### Screening crystals of space group Fm-3m that contain oxygen by elastic constant C44

Calculations with SevenNet-0 in SevenNet 0.13.0 are run on 9 crystals of space group Fm-3m that contain oxygen, one after the other, until one has an elastic constant C44 of 57 GPa within 2 GPa. The following table gives the formation energy of every candidate. The values come from earlier calculations.

\begin{tabular}{lr}
\hline
candidate & formation energy (eV/atom) \\
\hline
TiTaPb2O6 & -2.243 \\
Sr6SnPbO2 & -1.520 \\
Na2NbSbO6 & -2.001 \\
Ba6SnPbO2 & -1.455 \\
Ca2MgSO6 & -2.120 \\
Ca6SnPbO2 & -1.618 \\
TiSnPb2O6 & -1.868 \\
TaAlPb2O6 & -2.238 \\
Ti2SnPbO6 & -2.269 \\
\hline
\end{tabular}

The choice is guided by earlier results for crystals of space group Fm-3m that contain oxygen. In these, the elastic constant C44 is mostly lower where the formation energy is higher.

We start with Sr6SnPbO2, which gives 23 GPa. To bring the value up, a crystal with a lower formation energy is chosen. This is Na2NbSbO6 (-2.001 eV/atom), which gives 72 GPa. The linear estimate for the formation energy is about -1.854 eV/atom. TiSnPb2O6 comes closest among the remaining candidates, at -1.868 eV/atom. Result: 56 GPa. This meets the target of 57 GPa. The search ends here.